# Search among crystals that contain iron for a target density

A crystal with a density of 14.4 g/cm³, to within 0.3 g/cm³, is to be found among 14 crystals that contain iron. Each candidate is calculated in turn with PBE in VASP.

Below, the mean atomic mass, already known for every candidate, is listed.

```
candidate       structure  mean atomic mass (u)
Fe2Ni3Pt3           P-4m2                   109
SrHfFe2O6             R32                    47
LaFeBiO            P4/nmm                   105
VAlFe2            Heusler                    47
Fe2Ni3              P-3m1                    58
HfFe2         cubic Laves                    97
LaFeSe3               R3m                    86
FeRuSb4              P2/m                   107
FeSi            rock salt                    42
GaFe2Co           Heusler                    60
HfFeO3                R-3                    56
MnFePt2            P4/mmm                   125
Ba2SrCdFe2O6         C2/m                    57
Fe2CoNi               R3m                    57
```

In the earlier results for crystals that contain iron, the density was mostly higher for crystals whose mean atomic mass is higher. This trend guided the order in which candidates were examined.

First, Fe2Ni3 is calculated, giving a density of 8.5 g/cm³.

Since the value is too low, a candidate with a higher mean atomic mass is chosen. MnFePt2 (125 u) gives 14.3 g/cm³.

The target of 14.4 g/cm³ is matched within the tolerance by this crystal, and the search was closed after two runs.